We look for the pressure at which the maximum atomic spin moment of Sr2CoWS6 (Fm-3m) reaches 0.75 μB, within 0.02 μB, using rVV10 in VASP 6.6.1. All crystal structures used here come from an earlier relaxation with PBE. The available settings are 0, 2, 4 and 8 GPa, and runs are limited to these.

We start at 0 GPa and obtain 1.08 μB. Since the opening run used a limiting setting and its value was too high, only one side is left to try. Running 2 GPa next gives 0.96 μB. A straight line through the last two runs reaches the target at about 5.5 GPa. The nearest available setting is 4 GPa, which gives 0.86 μB. Drawing a straight line through the last two points puts the target near 6.2 GPa. We run the closest available setting, 8 GPa, and get 0.74 μB. The search ends at 8 GPa with 0.74 μB, after four runs.